The aim of this series is to determine at which shear strain between [11-20] and [1-100] the minimum direct gap of YScInN3 (P3m1) reaches 2.06 eV, within 0.01 eV. Calculations with PBE in ABINIT are used to answer this. Runs are possible at 0, +1.5, +3 and +4.5 % and at no other settings.

The initial run was made at +4.5 % and produced 1.87 eV. The starting setting was the most extreme one available. Its value fell short of the target. Settings on the far side do not exist, so the search moved the other way. With +1.5 %, the value is 2.03 eV. The last step went in the right direction but not far enough, so the next run was made further on, at 0 %. It gave 2.06 eV. The tolerance is met, and the search is accordingly closed.